Screening crystals of space group Fm-3m that contain oxygen for a target density of states near the Fermi level

Among 9 crystals of space group Fm-3m that contain oxygen, which one has a density of states near the Fermi level equal to 0.401 states/eV per atom, to within 0.009 states/eV per atom? We answer this by calculating the density of states near the Fermi level of candidates in turn, using rSCAN in VASP 6.6.1. Before these calculations were made, each structure was relaxed using PBEsol.

The table lists the candidates together with their mean atomic masses, which are already known.

<table>
<tr><th>candidate</th><th>mean atomic mass (u)</th></tr>
<tr><td>LaYTi2O6</td><td>41.95</td></tr>
<tr><td>La2ScTiO6</td><td>46.66</td></tr>
<tr><td>La2ScRuO6</td><td>51.98</td></tr>
<tr><td>Ba2CuWO6</td><td>61.80</td></tr>
<tr><td>BaSrRu2O6</td><td>52.31</td></tr>
<tr><td>CuWPb2O6</td><td>75.78</td></tr>
<tr><td>SrRu2PbO6</td><td>59.30</td></tr>
<tr><td>BaBiO3</td><td>78.86</td></tr>
<tr><td>SrMn2PbO6</td><td>50.07</td></tr>
</table>

For crystals of space group Fm-3m that contain oxygen, earlier results indicate that the density of states near the Fermi level is mostly lower where the mean atomic mass is higher. We let this steer the search.

Starting with BaSrRu2O6, the calculation gives 0.276 states/eV per atom. The result is below the target. The next candidate should have a lower mean atomic mass, and LaYTi2O6, at 41.95 u, gives 0.397 states/eV per atom. This is the crystal that meets the target of 0.401 states/eV per atom, and we stop after two runs.